Search among crystals with the half-Heusler structure by effective electron mass

Which of 10 crystals with the half-Heusler structure has an effective electron mass of 0.312 mₑ, within 0.020 mₑ? The effective electron mass is calculated for one candidate at a time with MS2 in GPAW. Listed below is the minimum direct gap for each candidate, as found in earlier calculations.

| candidate | minimum direct gap (eV) |
|---|---|
| ZrRhAs | 1.45 |
| TiPdGe | 1.59 |
| VFeSb | 1.44 |
| TiRhAs | 1.72 |
| TaTlPt | 1.09 |
| TaFeSb | 1.58 |
| TiNiSn | 1.29 |
| TaAlPt | 0.58 |
| TaInPt | 1.07 |
| TaGaPt | 1.02 |

In earlier results for crystals with the half-Heusler structure, those with a larger minimum direct gap were mostly the ones with a larger effective electron mass. This is used to pick the next candidate. Starting with TiNiSn, the calculation gives 0.690 mₑ. For TaGaPt, chosen for its smaller minimum direct gap of 1.02 eV after a result that was too high, the calculation gives 0.191 mₑ. The last two results, joined by a straight line, point to a minimum direct gap of about 1.09 eV. Taking TaTlPt (1.09 eV), the closest remaining, gives 0.675 mₑ. A straight line through the last two results puts the target at a minimum direct gap of about 1.04 eV. Of the candidates left, TaInPt comes nearest (1.07 eV), and it gives 0.331 mₑ. With this crystal found, the search is complete after four runs.